**Selection of crystals that contain indium by band gap**

The task is to identify which of 10 crystals that contain indium has a band gap of 1.13 eV, within 0.07 eV. The band gap is calculated for one candidate at a time with r2SCAN+D3(BJ) in the unnamed code. All crystal structures had been relaxed with PBEsol before the present calculations were made. The table below lists the known mean atomic mass for each candidate.

| candidate | structure | mean atomic mass (u) |
|---|---|---|
| Al3Ga4InSb4As4 | Pm | 78.8 |
| ScInCu2O4 | C2/m | 43.9 |
| Sc3Al2InN6 | Cm | 32.3 |
| GaIn3As4 | Cm | 89.2 |
| ScAl2InO6 | P2_1/c | 31.0 |
| GaIn3N4 | Cm | 58.8 |
| GaInN2 | Cm | 53.1 |
| GaIn3P4 | Cm | 67.3 |
| AlGa2In3As3P3 | Cm | 69.0 |
| Al3InAs2P2 | C2 | 50.9 |

Earlier results for crystals that contain indium show that those with a higher mean atomic mass mostly have a smaller band gap. This guides the choice of the next candidate.

The search begins with ScAl2InO6. Its band gap is calculated as 3.29 eV.

Since the result exceeds the target, the next candidate should have a higher mean atomic mass. This is Al3Ga4InSb4As4 (78.8 u), which gives 0.42 eV.

The linear estimate based on the last two results corresponds to a mean atomic mass of approximately 67.0 u. The next candidate is therefore GaIn3P4, with 67.3 u, which gives 1.16 eV.

This is the crystal that was sought, and the search ends.